For ZrNb2V3N6 (P3m1), the strain along [0001] under uniaxial stress giving a mean nearest-neighbour distance of 2.142 Å within 0.001 Å is located with PBE calculations in VASP. Results can be obtained at -1, 0, +1 and +2 % and at no intermediate or additional settings.

The calculation at 0 % yields 2.137 Å.

It is known that stretching a crystal usually moves its atoms apart. With the current value too low, +2 % was therefore chosen next, and 2.147 Å was obtained.

From a straight line through the last two results, the target is expected at about +1.0 %. The run at +1 %, the nearest possible, gives 2.142 Å.

This result lies within the tolerance of the target value, so no further runs were made.